This workflow searches 17 films with (11-20) faces for one whose surface energy equals 0.974 J/m² to within 0.100 J/m², calculating candidates one after another with PET-MAD-S 1.6 in UPET 0.3.1. Earlier calculations already provide the mean nearest-neighbour distance for every candidate, and these values are collected in the following table.

```
candidate          crystal structure    film  mean nearest-neighbour distance (Å)
Al4SbAsP2(11-20)                 R3m   4.1 Å                                 2.37
WC(11-20)                    WC type   5.8 Å                                 2.09
Al2CS(11-20)                    R-3m   9.6 Å                                 2.11
TaNbC2(11-20)                  P-6m2   7.4 Å                                 2.09
GaIn2As3(11-20)                 P3m1   4.2 Å                                 2.50
AlGaAsN(11-20)                  P3m1   5.3 Å                                 2.01
CoPtO2(11-20)                   R-3m   7.1 Å                                 1.89
AlCuTe2(11-20)                  R-3m   4.0 Å                                 2.47
Al5As4P(11-20)                   R3m   6.0 Å                                 2.40
TiCu(11-20)                  WC type   4.1 Å                                 2.58
MgTiB4(11-20)                 P6/mmm   7.5 Å                                 1.92
Zn3Se2S(11-20)                  P3m1   8.0 Å                                 2.34
BaPdAs(11-20)                  P-6m2   8.6 Å                                 2.72
NbMoCN(11-20)                 P6_3mc   7.3 Å                                 2.10
Li2Mg4CoAu(11-20)               R-3m   6.8 Å                                 2.66
SrCaBr4(11-20)                  R-3m  10.4 Å                                 2.96
ScAlN2(11-20)                   P3m1   6.7 Å                                 1.89
```

The choice is guided by earlier results for films with (11-20) faces, where the surface energy is mostly lower when the mean nearest-neighbour distance is larger.

1. For SrCaBr4(11-20), the first crystal calculated, the surface energy is 0.245 J/m².
2. This is too low, so the next candidate should have a smaller mean nearest-neighbour distance. The choice is BaPdAs(11-20), whose mean nearest-neighbour distance is 2.72 Å, and it gives 0.846 J/m².
3. From the last two points, a linear estimate suggests a mean nearest-neighbour distance of roughly 2.67 Å. The candidate nearest to this is Li2Mg4CoAu(11-20), with 2.66 Å, and its result is 1.020 J/m².

After three runs, Li2Mg4CoAu(11-20) gives 1.020 J/m², close enough to 0.974 J/m² to end the search.